Looking among 13 crystals of space group R3 for a density of 7.010 g/cm³ within 0.100 g/cm³. Density is calculated for one candidate at a time, with MACE-MPA-0 in MACE. Each candidate with its known mean atomic mass:

```
candidate       mean atomic mass (u)
In5BN6                          55.7
GaInBi2O6                       69.8
Ag6AsPO6                        60.7
MgTi2GeO6                       28.9
In8AsP7                         75.6
Ni4PtSi3                        64.3
LiTa2HO6                        46.6
InNi2SbO6                       45.0
HfZnCdSnO6                      57.1
Y3Al4InO12                      34.1
TiCd2SnO6                       48.7
Ni4Si3Ge                        49.0
Zn2Cd2GeSn3O12                  48.8
```

Earlier results for crystals of space group R3 show that those with a higher mean atomic mass mostly have a higher density. This guides the choice. Beginning with TiCd2SnO6, the result is 6.268 g/cm³. The value lies below the target, and a candidate with a higher mean atomic mass is taken: In5BN6 (55.7 u), which gives 6.733 g/cm³. The last two results, joined by a straight line, reach the target at a mean atomic mass of approximately 59.9 u. The next candidate is therefore Ag6AsPO6 (60.7 u), giving 7.003 g/cm³. This is the crystal sought, found after three runs.